Search over biaxial strain in the (0001) plane for a chosen minimum direct gap of Al4C3 (R-3m)

Target: a minimum direct gap of 2.94 eV for Al4C3 (R-3m), within 0.01 eV. Calculations with HSE06 in VASP search over biaxial strain in the (0001) plane. Structural relaxation used a different method, PBEsol. Runs can be made at -1.5, 0, +1.5 and +3 % and at no other settings.

The search starts at +3 % and gets 2.79 eV. The first run used the extreme setting and gave a value that is too low, so only settings on one side remain. The next is 0 %, which gives 2.92 eV. The last step went the right way but not far enough. At -1.5 %, further on, the result is 2.94 eV. This is within tolerance of the target, 2.94 eV, and the search ends after three runs.